At which pressure does the lattice parameter a of WN (WC type) come to 2.8492 Å, within 0.0020 Å? Calculations with PBE in VASP 6.6.1 give the answer. Keep in mind that runs exist for 0, 4, 8 and 16 GPa only.

A first calculation at 0 GPa yields 2.8703 Å.

The value so far is too high. Since pressure usually shortens the lattice parameters, the next run moves to 8 GPa, which gives 2.8486 Å. With this result the target of 2.8492 Å is met, and the search ends.